We want the biaxial strain in the (001) plane at which the density of SiGe5Sn2 (I-42m) reaches 5.29 g/cm³, within 0.01 g/cm³. LDA calculations in CP2K answer this. Our data set gives results at -2, -1, 0, +1 and +2 % only.

We start at 0 %. The result is 5.42 g/cm³. Our current result is too high. Because stretching a crystal usually lowers its density, we choose +2 % next. That run gives 5.29 g/cm³. This meets the target of 5.29 g/cm³. The search ends.